Target for Al2AsP (R3m): a minimum direct gap of 2.002 eV, within 0.006 eV. I vary the pressure and calculate each setting with PBEsol in VASP 6.6.1. My calculations are restricted to 0, 2, 4 and 8 GPa, so the answer has to come from those runs.

The first setting I try is 4 GPa. Result: 2.059 eV. Too high, and the direction is unknown after one run. Second run at 0 GPa: 2.123 eV. From a straight line through the last two runs the target should lie at about 7.6 GPa. At 8 GPa, the closest I can use, I get 2.000 eV. That is inside the tolerance, and I need no further runs.